**A chosen formation energy sought among crystals that contain indium**

A crystal with a formation energy of -0.40 eV/atom, within 0.06 eV/atom, was sought among 11 crystals that contain indium. The formation energy was calculated for one candidate after another with r2SCAN in GPAW 26.7.0. Listed below is the mean nearest-neighbour distance of each candidate, taken from earlier calculations.

| candidate | mean nearest-neighbour distance (Å) |
|---|---|
| InFeO3 (R3c) | 1.99 |
| GaInBiAs (P-4m2) | 2.64 |
| In2CdSnO6 (P-6m2) | 2.07 |
| Al5InAs3P3 (Cm) | 2.41 |
| Sc3AlInN5 (Cm) | 2.14 |
| GaInSb2 (R-3m) | 2.91 |
| InH2F (P4/mmm) | 1.94 |
| InAgBi2 (P-6m2) | 2.99 |
| In2Ni3Au (P6/mmm) | 2.59 |
| In6SbAs5 (P3m1) | 2.65 |
| InCu6Bi (Pmm2) | 2.59 |

The candidates were chosen with the help of earlier results for crystals that contain indium, in which a larger mean nearest-neighbour distance mostly goes together with a higher formation energy.

First, In2CdSnO6 was calculated, with a result of -1.49 eV/atom. To bring the result up, In6SbAs5 was taken next, as its mean nearest-neighbour distance of 2.65 Å is larger. It gave -0.36 eV/atom. This lies within the tolerance, and the search was stopped after two runs, with this crystal as the result.